For Ti2CN (R-3m) I look for the biaxial strain in the (0001) plane that brings the density to 5.50 g/cm³ within 0.01 g/cm³. The runs are GFN1-xTB calculations done in tblite 0.8.0. Only the settings -3, -2, -1 and 0 % are open to calculation.

The first run, at 0 %, gives 5.31 g/cm³. The value so far is too low. Since stretching a crystal usually lowers its density, I move to −1 %, which gives 5.37 g/cm³. Drawing a straight line through the two latest results, I expect the target at roughly −3.2 %. The nearest setting I can use is −3 %. It gives 5.50 g/cm³. This is within the tolerance, so I stop here.